It was to be found at which strain along [1-100] under uniaxial stress the transverse strain of MgZn5O6 (P3m1) comes to 0.4 %, within 0.1 %. For this, calculations were run with PET-MAD-S 1.6 in UPET. The answer has to be looked for among -2, -1, +1 and +2 %, since runs are possible at these settings only.

At +2 %, the first run gave −0.7 %.

Because the result so far was too low and a crystal that is stretched in one direction usually shrinks across it, −1 % was chosen next. It gave 0.4 %.

The tolerance is met by this value, so the search was concluded.